## What pressure brings the Fermi velocity of Cd (hcp) to a target value

Here the goal is a Fermi velocity of 12.525 ×10⁵ m/s for Cd (hcp), within 0.040 ×10⁵ m/s, and the setting to vary is pressure. All runs use PBEsol in VASP. The available runs are at 0, 1, 2, 3 and 4 GPa, and computing at any other setting was not possible.

The first run, at 0 GPa, gives 11.838 ×10⁵ m/s. With the first run at the end of the range already too low, the search could only move one way. Running 1 GPa gave 12.000 ×10⁵ m/s.

From a linear estimate through the last two runs, the target should be near 4.2 GPa. The closest available setting, 4 GPa, gives 12.545 ×10⁵ m/s. That is within tolerance of the target, so the search stops here.